**Tuning the density of Sr2ZrTiO6 (I4/m) through the biaxial strain in the (001) plane**

To find the biaxial strain in the (001) plane at which Sr2ZrTiO6 (I4/m) attains a density of 5.106 g/cm³, within 0.007 g/cm³, we performed a series of rigid-ion Morse calculations with LAMMPS. Since runs are possible only at -0.75, 0, +0.75 and +1.5 %, the answer is restricted to these values.

At 0 %, the initial run gives 5.202 g/cm³.

It is known that stretching a crystal usually lowers its density. As the current result was too high, this pointed to +0.75 % as the next setting, and the run there gave 5.154 g/cm³.

The straight line defined by the last two results crosses the target at approximately +1.50 %, so the next run was made at +1.5 %, the nearest available setting. It yields 5.107 g/cm³.

This is close enough to the target of 5.106 g/cm³ to fall within the tolerance, which ended the search.

For completeness, every run discussed in this section is collected in the following table, arranged in the order in which it was carried out.

```
strain (%)  density (g/cm³)
0                     5.202
0.75                  5.154
1.5                   5.107
```